Finding the biaxial strain in the (0001) plane that gives V2O3 (R-3c) a target density

This search looks for the biaxial strain in the (0001) plane at which V2O3 (R-3c) reaches a density of 5.30 g/cm³, within 0.01 g/cm³. I ran the calculations with PBEsol in VASP. I can only run calculations at the following settings: -0.75, 0, +0.75 and +1.5 %.

At +1.5 %, the first result was 5.22 g/cm³. The value so far is too low. Since stretching a crystal usually lowers its density, I moved to +0.75 %, which gave 5.26 g/cm³. From a straight line through the last two runs I expected the target near 0.00 %. The run at 0 %, the nearest setting, gave 5.30 g/cm³. The result lies within the tolerance of the target, so no further runs are needed.